### A search of films that contain manganese for a given surface energy

This experiment searches 14 films that contain manganese for a surface energy of 1.90 J/m², allowing 0.06 J/m² either way. Each candidate is calculated separately with PET-OMat-S, using UPET.

The mean nearest-neighbour distance of each candidate is known from earlier calculations and is listed in the table below.

| candidate | crystal structure | film | mean nearest-neighbour distance (Å) |
|---|---|---|---|
| TiVMnCo(110) | P4mm | 8.3 Å | 2.395 |
| MnFeGe2(001) | P2_1 | 4.7 Å | 2.386 |
| KMnS2(001) | C2/c | 12.2 Å | 2.439 |
| MnAlFe2(110) | Heusler | 4.0 Å | 2.391 |
| Mn2GaCo(110) | F-43m | 4.0 Å | 2.497 |
| Mn2NiAuSb2(11-20) | R3m | 6.4 Å | 2.533 |
| MnCo2Pd(110) | P4mm | 5.8 Å | 2.459 |
| Mn2AlB2(100) | Cmmm | 5.7 Å | 2.001 |
| MnFe2Ni3(110) | Pmmm | 4.0 Å | 2.395 |
| MnCo2(0001) | CdI2 type | 17.9 Å | 2.407 |
| Mn2AlAu(110) | Pmmm | 4.5 Å | 2.663 |
| MnPtSb(110) | half-Heusler | 8.7 Å | 2.621 |
| Mg2MnB6(001) | C2/m | 6.2 Å | 1.883 |
| MnAlNi2(110) | Heusler | 6.1 Å | 2.449 |

A guide for the search comes from earlier results for films that contain manganese. Within this group, a larger mean nearest-neighbour distance mostly goes with a lower surface energy. The first candidate is TiVMnCo(110), with a surface energy of 2.29 J/m². The value is too high, so the search turns to a larger mean nearest-neighbour distance: Mn2GaCo(110), at 2.497 Å, gives 1.78 J/m². A straight line through the last two results puts the target at a mean nearest-neighbour distance of about 2.473 Å. Of the remaining candidates, MnCo2Pd(110) comes nearest (2.459 Å), and it gives 1.90 J/m². This crystal is the one that was looked for, so the search ends here.